Fermi velocity screening across crystals of space group R-3m

Among 9 crystals of space group R-3m, I searched for a Fermi velocity of 6.843 ×10⁵ m/s within 0.200 ×10⁵ m/s, running LDA in FLEUR for one candidate at a time. The structures had been relaxed with PBE beforehand.

For guidance, the known mean atomic mass of every candidate is listed below.

```
candidate  mean atomic mass (u)
HfMoC2                    74.62
Cd2AsI                   106.66
ZrHfC2                    73.43
Ti2Si                     41.27
Hf2CO                     96.25
FeRu                      78.46
CoNiO2                    37.41
Hg2PBr                   128.01
Ga2TeS                    74.78
```

In crystals of space group R-3m, the mean atomic mass and Fermi velocity have mostly moved together in earlier results: a higher mean atomic mass, a higher Fermi velocity. That is used to pick the next candidate. The first run, for HfMoC2, gives 4.966 ×10⁵ m/s. Since the value is too low, a higher mean atomic mass is needed. Hf2CO, with 96.25 u, gives 6.825 ×10⁵ m/s. This crystal meets the target within the tolerance. Total: two runs.